At which share of Sb replaced by Bi does the lattice parameter a of Al2Ga3Sb5 (I-4m2) reach 4.339 Å, to within 0.001 Å? Calculations with PET-OMAD-S in UPET 0.3.1 answer the question. The available runs cover 0, 4, 10 and 20 % and nothing in between.

At 20 %, the first calculation yields 4.358 Å. The search began at one boundary of the settings, where the value proved too high. Moving to the only side left, it tries 10 % and finds 4.347 Å. Drawing a straight line through the last two points puts the target near 2.7 %. The closest setting we can use is 4 %, and it yields 4.339 Å. At 4 %, with 4.339 Å, the target of 4.339 Å is met. The search took three runs.